**A target change in volume per atom among point defects in crystals that contain sulfur**

Among 13 point defects in crystals that contain sulfur, we look for a change in volume per atom of 1.982 %, within 0.200 %. Calculations with HSE06 in the unnamed code handle one candidate at a time.

Each candidate's distance to the site's neighbours is already known from past calculations. The table gathers them in one place.

| candidate | crystal structure | defect | mean distance to neighbours (Å) |
|---|---|---|---|
| AgGaS2 | I-42d | In-doped, cell of 32 atoms | 2.460 |
| Mg3Pb4Se4S3 | R3m | Cl-doped, cell of 42 atoms | 3.013 |
| CuAsS | Pnma | Pb-doped, cell of 48 atoms | 2.704 |
| V2AuPdS4 | P-3m1 | Mn-doped, cell of 32 atoms | 2.281 |
| TiS2 | Fd-3m | 12.5% Se | 2.555 |
| ZnAg2SnS4 | I-42m | Te-doped, cell of 32 atoms | 2.724 |
| BaAl2Se2S2 | Cccm | 25% As | 2.461 |
| PdS | P4_2/m | O-doped, cell of 32 atoms | 2.179 |
| CdCu2GeS4 | Pmn2_1 | Ga-doped, cell of 32 atoms | 2.347 |
| AgSbS | Pnma | N-doped, cell of 24 atoms | 2.155 |
| Cd3Hg2SeS4 | I-4m2 | Sb-doped, cell of 30 atoms | 2.641 |
| ZnCu2SiS4 | Pmn2_1 | Cd-doped, cell of 32 atoms | 2.527 |
| CdAg2SiS4 | Pmn2_1 | Ga-doped, cell of 32 atoms | 2.276 |

The choice of candidates draws on a trend seen in point defects in crystals that contain sulfur. There, a larger distance to the site's neighbours mostly goes with a larger change in volume per atom. The first candidate is O-doped PdS. Its change in volume per atom comes out at -2.322 %. That is too low, so the next candidate should have a larger distance to the site's neighbours. The choice is Te-doped ZnAg2SnS4, whose distance to the site's neighbours is 2.724 Å. It gives 2.076 %. That makes this crystal the answer. It took two runs to find it.